Which of 14 crystals of space group Pm-3m that contain nitrogen has a Young's modulus of 313 GPa, within 9 GPa? The Young's modulus is calculated with PET-OMAD-S in UPET, one candidate at a time. For each candidate, the formation energy comes from earlier calculations. They are listed below.

```
candidate  formation energy (eV/atom)
ZrW3N4                          -0.41
Zr4CN3                          -1.75
TiNb3N4                         -1.37
YAl3N4                          -1.08
Al4P3N                          -0.23
Sc4S3N                          -1.85
Hf3InN4                         -1.29
YGa3N4                          -0.38
Zr4C3N                          -1.25
ScTi3N4                         -1.99
Ca3BiN                          -1.13
HfIn3N4                         -0.28
YIn3N4                          -0.33
Ti3InN4                         -1.20
```

Past calculations on crystals of space group Pm-3m that contain nitrogen point to a trend. A higher formation energy mostly comes with a lower Young's modulus. This guides the choice of candidates.

The first calculation is for Al4P3N. It yields 164 GPa.

The result falls short. We turn to a crystal with a lower formation energy: Zr4C3N, at -1.25 eV/atom. Its result is 374 GPa.

A linear estimate from the last two results points to a formation energy near -0.95 eV/atom. The closest remaining candidate is YAl3N4, with -1.08 eV/atom. Its result is 382 GPa.

The guide misleads here. The result for YAl3N4 moved away from the target, showing that the formation energy is not everything. We keep going. Since the result lies above the target, I choose a candidate with a higher formation energy. It is ZrW3N4 (-0.41 eV/atom), and the result is 312 GPa.

That result is close enough to the target of 313 GPa. The search ends with this crystal.